**Lattice parameter c of Si2PbC3 (P3m1) as a function of pressure**

Using PBEsol in GPAW 26.7.0, runs at several settings of the pressure are made until the lattice parameter c of Si2PbC3 (P3m1) lies within 0.0040 Å of 8.1246 Å. The available settings are limited to 0, 1.5, 3 and 6 GPa.

At 0 GPa, the first run yields 8.1667 Å. So far the value is too high. The next setting, 3 GPa, is chosen on the side indicated by the fact that pressure usually shortens the lattice parameters, and it gives 8.1254 Å. The target value 8.1246 Å is reached within the tolerance, which ends the search.